Target: a mean nearest-neighbour distance of 1.939 Å for RuB2 (Pmmn), within 0.003 Å. Calculations with PBEsol in the unnamed plane-wave code search over biaxial strain in the (001) plane. The search is limited to runs at 0, +0.8, +1.6 and +2.4 %.

Run one: +1.6 %, with 1.958 Å.

The current value is too high. As stretching a crystal usually moves its atoms apart, the search steps to 0 % and obtains 1.931 Å.

On a straight line through the last two points, the target lies at about +0.47 %. A run at the nearest setting, +0.8 %, gives 1.944 Å.

No setting meets the target of 1.939 Å. It lies between the results of the neighbouring settings 0 % and +0.8 %, but neither is within tolerance. The closest is +0.8 %, at 1.944 Å. A straight line between the two results reaches the target at about +0.49 %.